Among 12 crystals of space group R3m, we look for one with a minimum optical phonon frequency of 77.1 cm⁻¹, to within 3.0 cm⁻¹. Each candidate is calculated in turn with PET-OMat-S, using UPET 0.3.1. The table below gives the bulk modulus of the candidates, as found in earlier calculations.

| candidate | bulk modulus (GPa) |
|---|---|
| CrCd2FePt2 | 91.42 |
| Co2Ni2Pt | 200.39 |
| V2GaC | 162.44 |
| CaFe4HgO8 | 123.19 |
| Al4As2PN | 81.75 |
| Ta3V8W | 199.01 |
| Ni2PtRu2Si10 | 147.81 |
| GaB3SbAs3 | 94.88 |
| Ge3Sn2Pb2C | 44.85 |
| Hf2NiPtSn2 | 131.23 |
| Al4InAs2P3 | 70.51 |
| Mn2NiAgSb2 | 83.69 |

Earlier results for crystals of space group R3m show that those with a higher bulk modulus mostly have a higher minimum optical phonon frequency, and this guides the choice.

For Al4InAs2P3, the first candidate, the minimum optical phonon frequency is 47.2 cm⁻¹. Since the value is too low, we pick a candidate with a higher bulk modulus. That is CaFe4HgO8, at 123.19 GPa, which yields 78.3 cm⁻¹. That matches the target of 77.1 cm⁻¹, so this crystal is the one sought.